## Search for the biaxial strain in its plane that gives GeSe (single layer) a target film height

At which biaxial strain in its plane does GeSe (single layer) have a film height of 2.580 Å? A deviation of up to 0.004 Å is accepted. The search uses PET-OMAD-S calculations run in UPET 0.3.1. No runs can be made at settings other than -2, -1, 0, +1 and +2 %.

Run 1: 0 %. Result: 2.618 Å. The result lies above the target. The direction of change is not yet known. A second run follows at +2 %. It gives 2.580 Å. This matches the target of 2.580 Å closely enough. The search ends.